# Searching among crystals that contain lithium for a chosen band gap

Calculations with LAK in VASP 6.6.1, made one candidate at a time, are used to find which of 15 crystals that contain lithium reaches a band gap of 8.52 eV, within 0.30 eV. The structures used here come from an earlier relaxation with PBE, a different method from the one used for the values.

The mean atomic mass of each candidate is already known, and is listed below.

```
candidate,mean atomic mass (u)
Li2TaNbO6 (P4/m),38
NaLiNb2O6 (R3),31
LiFeAs (P4/nmm),46
Li2GePbS4 (C2/m),53
Li2TaOsO6 (R3),48
Li2TaNbO6 (Pmm2),38
Li2NbBiO6 (Amm2),41
LiNbZnO4 (P4_322),33
LiMg6InO8 (P4/mmm),25
NaLiTaNbO6 (C2),40
BaLiGaF6 (P-31c),36
LiHF2 (R-3m),11
LiAgSn2 (P-3m1),88
BaLi2I4 (P-42m),94
Li4CdPdPb2 (R3m),83
```

For crystals that contain lithium, past results indicate that the mean atomic mass and the band gap tend to move in opposite directions. A higher mean atomic mass therefore points to a smaller band gap, which informs the next choice.

We start with LiMg6InO8, which gives 3.13 eV.

The result falls short, pointing to a crystal with a lower mean atomic mass. We take LiHF2, at 11 u, and obtain 8.50 eV.

That settles it: this is the crystal that meets the target of 8.52 eV.